**The hunt through crystals of three elements for a given band gap**

One by one, 11 crystals of three elements can be calculated with SCAN+rVV10 in VASP 6.6.1. The question is which of them has a band gap of 1.05 eV, within 0.10 eV. What is known in advance is the mean atomic mass of each candidate, given in the following table.

```
candidate  structure  mean atomic mass (u)
Ti3SnO8         C222                  32.5
Cd2TeS         P-4m2                  96.1
Bi2Te2Se        R-3m                 150.4
ScVO4       I4_1/amd                  26.6
CdSiAs2        I-42d                  72.6
Mg2TeS            Cm                  52.1
AgPd2Sn       P4/mmm                 109.9
Bi2TeSe2          Cm                 140.7
MgZn3Se4       P-4m2                  67.0
Cd4TeS3        P-43m                  84.2
CdSiP2         I-42d                  50.6
```

Earlier results for crystals of three elements show that those with a higher mean atomic mass mostly have a smaller band gap. This guides the choice of the next candidate.

1. We begin with Bi2Te2Se. Its band gap comes out as 0.22 eV.
2. The value falls short, which calls for a lower mean atomic mass. Next comes AgPd2Sn, with 109.9 u, and it yields 0.00 eV.
3. The result for AgPd2Sn moved away from the target, against the rule of thumb, so mean atomic mass is not all that counts. The search continues. Since the result is too low, the search turns to CdSiAs2, whose mean atomic mass is lower at 72.6 u. Its result is 1.05 eV.

This crystal meets the target, and the search stops here.